Finding the thickness of a film with (101) faces at which WSi2 (I4/mmm) reaches a set mean nearest-neighbour distance

This search varies the thickness of a film with (101) faces for WSi2 (I4/mmm). The target mean nearest-neighbour distance is 2.550 Å, within 0.002 Å. Each run is a calculation with PBEsol in GPAW. Only the settings 5.9, 8.9, 11.9 and 14.8 Å can be computed.

The search starts at 14.8 Å. The result is 2.569 Å. The first run used a setting at one end of the range. Its value was too high. Only settings on one side remain. The next run uses 11.9 Å. It gives 2.562 Å.

The last step went the right way, but not far enough. The next run is at 8.9 Å. It gives 2.550 Å. The result is close enough to the target. No further run is needed.